From a set of 12 crystals that contain silicon, a crystal with a band gap of 5.519 eV, allowing a deviation of 0.100 eV, is to be found. Each candidate is calculated individually in GPAW 26.7.0 at the HSE06@PBE level. Prior to these calculations, all structures were relaxed with PBE. The mean atomic mass of each candidate is already known and is listed in the following table.

| candidate | structure | mean atomic mass (u) |
|---|---|---|
| Li4SiO4 | Cmcm | 13.32 |
| Si9Sn2C | P3 | 41.85 |
| MgZnSi2O6 | Pmc2_1 | 24.18 |
| Al2SiO5 | Pnnm | 20.26 |
| ZrSi2SnO8 | P1 | 32.84 |
| HfSi2GeO8 | Cm | 36.27 |
| Si3N4 | Fd-3m | 20.04 |
| HfSi3O8 | P2/m | 32.56 |
| MgSiO3 | Pnma | 20.08 |
| Bi2SiO5 | Cmc2_1 | 65.75 |
| HfSi2SnO8 | Imm2 | 40.11 |
| Li2Al2SiGe3O12 | P1 | 25.29 |

For crystals that contain silicon, it is known from earlier results that a higher mean atomic mass is mostly accompanied by a smaller band gap. This trend is used to select the next candidate.

The calculation of Li4SiO4 is carried out first and gives 7.061 eV. The last result exceeds the target. A candidate with a higher mean atomic mass is therefore calculated: Li2Al2SiGe3O12 (25.29 u), which yields 5.474 eV. The target is thereby met within the tolerance, and this crystal is taken as the one looked for.